Finding the strain along [11-20] under uniaxial stress that gives Th2Co17 (R-3m) a chosen volume per atom

My aim was to find the strain along [11-20] under uniaxial stress for which the volume per atom of Th2Co17 (R-3m) comes to 12.508 Å³ with an accuracy of 0.010 Å³. I did this with PBEsol in the unnamed plane-wave code. Runs were possible only at -3, -1.5, 0, +1.5 and +3 %, so I had to choose from these values.

My first run, at 0 %, gave 12.365 Å³.

The value so far was too low. Since stretching a crystal usually gives it more volume, I moved to +1.5 %, which gave 12.436 Å³.

I drew a straight line through my last two results, which crosses the target near +3.0 %. The nearest setting available was +3 %, giving 12.513 Å³.

Because this result is within the tolerance of the target, I did not need any further runs.